### Tuning the volume per atom of Cu3TeS3Cl (R3m) by varying the biaxial strain in the (0001) plane

The task is to find the biaxial strain in the (0001) plane at which Cu3TeS3Cl (R3m) has a volume per atom of 19.721 Å³, within 0.040 Å³. For this, calculations are made with PBEsol in SIESTA 5.4.2. The choice of settings is limited, since a run can be set up only at 0, +1, +2 and +3 %.

The search is started at +2 %, where 20.243 Å³ is obtained. So far the result is too high. It is known that stretching a crystal usually gives it more volume. Accordingly, +1 % is tried next, and 19.988 Å³ is obtained. From the last two runs, a straight line gives about 0.0 % for the target. The closest available setting, 0 %, is chosen, and 19.722 Å³ is found. The difference from the target, 19.721 Å³, is now within the tolerance, so the search can be ended.